The question is which biaxial strain in the (010) plane brings the in-plane stress of Zn3Te2S (Cm) to −1.47 GPa, within 0.30 GPa. It is answered with PBE in GPAW. The data set covers -3, -1.5, +1.5 and +3 % and no other settings.

Run 1 is at +3 %. The result is 2.79 GPa. The value so far is too high. Since more stretching needs more tensile stress, the next run uses −1.5 %. It gives −1.54 GPa. The result is within the tolerance, so no further run is needed. By interpolation between the runs, the value −1.47 GPa lies at about −1.43 %.